The aim here is to find the share of Y replaced by Lu that gives YN (rock salt) a volume per atom of 13.2 Å³ within 0.1 Å³. All calculations were done with PBE in Quantum ESPRESSO 7.5. Only 0, 25, 50 and 100 % can be used as settings.

I started at 25 %, which gives 14.4 Å³. The value is too high. Since one run alone does not indicate the direction, I tried 0 % next and obtained 14.8 Å³.

A straight line through the last two runs reaches the target at about 100 %. The nearest available setting is 100 %, which gives 13.3 Å³. That is close enough to the target of 13.2 Å³, and no further runs were needed.

The table below lists all runs described above, in the order in which I carried them out.

```
share replaced (%),volume per atom (Å³)
25,14.4
0,14.8
100,13.3
```